We want to find the biaxial strain in the (0001) plane at which GaBP2 (P3m1) has an in-plane stress of −4.69 GPa, give or take 0.40 GPa. To get there, we run PBEsol in VASP. Keep in mind that the choices are -1.6, -0.8, +0.8 and +1.6 %. We can't do a run at any other setting.

The first run, at +1.6 %, gives 3.89 GPa. The value so far is too high, and we know that more stretching needs more tensile stress. That points us to +0.8 %, which gives 2.01 GPa. A straight line through the last two runs hits the target at about −2.05 %. The nearest setting we can use is −1.6 %, which gives −4.42 GPa. So we're within the tolerance, and that ends the search.

All the runs we just went through are collected below, in the order they were made.

<table>
<tr><th>strain (%)</th><th>in-plane stress (GPa)</th></tr>
<tr><td>1.6</td><td>3.89</td></tr>
<tr><td>0.8</td><td>2.01</td></tr>
<tr><td>−1.6</td><td>−4.42</td></tr>
</table>